The goal is an effective electron mass of 0.385 mₑ, within 0.030 mₑ. There are 13 crystals that contain aluminium to choose from, and each is calculated with r2SCAN in GPAW only when needed. Structures were not relaxed with the method used here but earlier, with PBE.

From earlier calculations, the band gap is already known for each candidate:

```
candidate   structure  band gap (eV)
Al6AsP5          P31m           2.26
Al6As5P          P31m           2.14
Al5InN6            R3           3.37
LuYAl2O6          R32           5.93
YScAlN3          P3m1           0.78
InAlN2             Cm           1.53
SrMgTaAlO6      F-43m           2.75
YAl2InO6           R3           3.90
Al2GaSbAs2      I-4m2           1.22
Al5GaN6            R3           4.26
Al2Ga3InP6         Pm           1.81
AlGa2InO6          R3           3.06
YAlO3            R-3c           5.66
```

The choice is guided by earlier results for crystals that contain aluminium, where a larger effective electron mass is mostly found together with a larger band gap. Starting with LuYAl2O6, the result is 1.200 mₑ. Since the result is too high, we pick a crystal with a smaller band gap, namely Al2Ga3InP6 (1.81 eV), and get 0.310 mₑ. The last two results, joined by a straight line, point to a band gap of about 2.16 eV. Of those left, Al6As5P with 2.14 eV is nearest. It yields 0.315 mₑ. Too low. A larger band gap is needed, so Al6AsP5 (2.26 eV) is next, giving 0.322 mₑ. Since the result is too low, we pick a crystal with a larger band gap, namely SrMgTaAlO6 (2.75 eV), and get 0.401 mₑ. The search among the candidates therefore ends with this crystal, whose result lies within the tolerance.